## A search among crystals that contain aluminium for a specified minimum direct gap

The aim is to find, among 13 crystals that contain aluminium, a crystal whose minimum direct gap is 2.020 eV to within 0.100 eV. Candidates are calculated one after another using revPBE in GPAW.

Earlier calculations provide the formation energy for every candidate, as given in the following table.

| candidate | structure | formation energy (eV/atom) |
|---|---|---|
| Al2SbAs | P3m1 | -0.3008 |
| ScAlCu2O4 | P-3m1 | -2.0014 |
| ScAlN2 | R-3m | -1.3170 |
| LuAlGa2O6 | R3 | -2.2982 |
| YAlGaN3 | Imm2 | -0.6542 |
| Al3As2P | Imm2 | -0.5374 |
| ScAlGaN3 | Imm2 | -0.8117 |
| SrHfAl2O6 | P4/mmm | -2.6635 |
| AlGa3Sb2P2 | Amm2 | -0.2602 |
| Al2GaInO6 | R3 | -2.1078 |
| AlGa2InO6 | R3 | -1.8361 |
| LuAl2GaO6 | R3 | -2.5673 |
| ScAlAsP | Pmm2 | -0.6956 |

In earlier results for crystals that contain aluminium, the formation energy and the minimum direct gap mostly move in opposite directions, so that a higher formation energy tends to accompany a smaller minimum direct gap. This informs the choice of candidate. Calculation begins with ScAlCu2O4, which gives 2.195 eV. Being too high, the last result points to a higher formation energy. AlGa2InO6, with -1.8361 eV/atom, is calculated next and gives 2.378 eV. The result for AlGa2InO6 moved away from the target, contrary to the rule of thumb, so formation energy is not all that matters. The search continues. Since the value exceeds the target, the next candidate has a higher formation energy. This is ScAlN2 (-1.3170 eV/atom), which yields 2.638 eV. ScAlN2 does not follow the expected trend: its result lies further from the target. This shows that formation energy is not all that counts. The search continues. Since the value exceeds the target, the next candidate has a higher formation energy. This is ScAlGaN3 (-0.8117 eV/atom), which yields 2.026 eV. This crystal therefore meets the requirement, and the search concludes after four runs.